This search targets a minimum direct gap of 2.9 eV (within 0.2 eV) among 9 crystals that contain lithium. I calculate candidates one by one with PBE0 in PySCF 2.15.1. The geometries come from an earlier relaxation with PBE, not from the method used for the properties.

I use the known mean atomic mass of the candidates, given below, to guide the search.

| candidate | mean atomic mass (u) |
|---|---|
| Li2CuTeS3I (Cm) | 53.5 |
| BaLiP (P-6m2) | 58.4 |
| Li2Te (antifluorite) | 47.2 |
| Li3Bi (P6_3/mmc) | 57.4 |
| LiBr (NiAs type) | 43.4 |
| Li2O (antifluorite) | 10.0 |
| BaLiBi (P-6m2) | 117.8 |
| LiSbTeSe (P3m1) | 83.8 |
| LiAuCl2 (P3m1) | 68.7 |

Earlier results for crystals that contain lithium show that those with a higher mean atomic mass mostly have a smaller minimum direct gap. I use this trend to guide the choice of the next candidate.

LiBr is calculated first and gives 6.7 eV. Too high. A crystal with a higher mean atomic mass comes next, namely LiSbTeSe at 83.8 u, which gives 2.0 eV. Drawing a straight line through the two most recent results, I place the target at a mean atomic mass of about 76.1 u. Among those left, LiAuCl2 (68.7 u) lies nearest and gives 2.9 eV. This crystal is the one sought, as its value is close enough to 2.9 eV to meet the tolerance.